At what thickness of a film with (11-20) faces does GaP (wurtzite) reach an ionisation energy of 6.29 eV, within 0.02 eV? Calculations with HSE06@PBE in GPAW can answer that, as follows. For the structures themselves, a relaxation with PBE was done first, and these calculations start from it. Runs can be set up at 3.9, 5.8, 7.8 and 9.7 Å, but not at any setting other than these.

At 9.7 Å the result is 5.91 eV. The first run used a setting at one end of the range, and its value came out too low. That leaves only the settings on one side, so the next run uses 5.8 Å. It gives 6.11 eV.

Still short of the target, though moving the right way, so I continued to 3.9 Å, which gives 6.28 eV. That is within tolerance of the target, so the search stops here.

Below is a summary of the runs discussed so far, listed in the order they were done.

```json
[
  {"thickness (Å)": 9.7, "ionisation energy (eV)": 5.91},
  {"thickness (Å)": 5.8, "ionisation energy (eV)": 6.11},
  {"thickness (Å)": 3.9, "ionisation energy (eV)": 6.28}
]
```